Which of these 11 crystals that contain tin has a Debye temperature of 259.35 K, within 10.00 K? We find out by calculating one candidate after another with PBEsol in the unnamed plane-wave code. For every candidate, the mean nearest-neighbour distance is available from earlier calculations. They are listed below.

```
candidate         structure  mean nearest-neighbour distance (Å)
CuAu5Sn6              P-3m1                               2.7464
SnPb5Se2S4             Cmmm                               2.9310
HfGeSn2O8                Pm                               1.9835
Ge2SnN4                 R3m                               1.9821
CaCoNiSn2             I-4m2                               2.6519
Ca2SnO4              P2_1/c                               2.0520
MgZnSn         half-Heusler                               2.7538
BaSn2PbO6            P4/mmm                               2.2133
Cu2HgSnTeSeS2            Cm                               2.3968
Ag2HgSnTe3S              Cc                               2.5987
CuAgSn                 R-3m                               2.5792
```

The choice is guided by earlier results for crystals that contain tin, in which a larger mean nearest-neighbour distance mostly meant a lower Debye temperature. SnPb5Se2S4 first. Its Debye temperature is 224.27 K. Too low. So next a crystal with a smaller mean nearest-neighbour distance: MgZnSn, whose mean nearest-neighbour distance is 2.7538 Å. It gives 258.73 K. That settles it. This crystal is the one looked for.